## Looking through elemental crystals for the target minimum optical phonon frequency

Which of 11 elemental crystals reaches a minimum optical phonon frequency of 246.2 cm⁻¹, within 30.0 cm⁻¹? We compute candidates one by one using GFN1-xTB in tblite. The table lists the mean nearest-neighbour distance of every candidate, taken from earlier calculations.

| candidate | structure | mean nearest-neighbour distance (Å) |
|---|---|---|
| C | R-3m | 1.42 |
| Ru | P6_3/mmc | 2.70 |
| C | R-3 | 1.50 |
| Ti | hcp | 2.96 |
| Ge | Cmcm | 2.49 |
| C | Ia-3 | 1.47 |
| Ge | P4_32_12 | 2.51 |
| Rh | P6_3/mmc | 2.72 |
| C | I4/mmm | 1.52 |
| Ru | hcp | 2.69 |
| C | Fmmm | 1.42 |

Earlier results for elemental crystals show that those with a larger mean nearest-neighbour distance mostly have a lower minimum optical phonon frequency. This guides the choice of candidates. Starting candidate C (Fmmm). Result: 764.1 cm⁻¹. Too high. We pick Ge (Cmcm) with a larger mean nearest-neighbour distance of 2.49 Å and obtain 24.9 cm⁻¹. The result lies below the target. Next is C (I4/mmm), whose mean nearest-neighbour distance is smaller (1.52 Å), and it yields 758.3 cm⁻¹. The search stops here after three runs. The results so far and the search rule put the wanted mean nearest-neighbour distance between 1.52 Å and 2.49 Å, but none of the untried candidates falls in that range. The closest result is 24.9 cm⁻¹ for Ge (Cmcm).